We want the mean nearest-neighbour distance of InAu3Sn4 (P-3m1) to come to 2.8179 Å, give or take 0.0010 Å, and we look for the biaxial strain in the (11-20) plane that does this. Each run is a PBEsol calculation in VASP. Keep in mind that runs are possible only at -2.25, -1.5, -0.75 and 0 %.

The starting run at −0.75 % comes out at 2.8260 Å. The current value is too high, and since stretching a crystal usually moves its atoms apart, we choose −2.25 % for the next run. It yields 2.8070 Å. A straight line through the last two runs reaches the target at about −1.39 %. The nearest setting available is −1.5 %, and it gives 2.8180 Å. Since this lies within the tolerance, we stop here.